For Al2O3 (R3m), we search for the biaxial strain in the (0001) plane that gives a mean nearest-neighbour distance of 1.8767 Å, with a tolerance of 0.0008 Å. The calculations use revTPSS in VASP. Runs can only be done at the following settings: -0.75, 0, +0.75 and +1.5 %.

We start at 0 % and get 1.8725 Å.

A value that is too low has to be corrected, and because stretching a crystal usually moves its atoms apart, the correction means going to +1.5 %. That run gives 1.8820 Å.

A straight line through the last two runs reaches the target at about +0.66 %. The nearest setting available is +0.75 %, which gives 1.8773 Å.

That falls within the tolerance, so the search is finished.

Below is the full list of runs, kept in the order in which they were made.

```
strain (%),mean nearest-neighbour distance (Å)
0,1.8725
1.5,1.8820
0.75,1.8773
```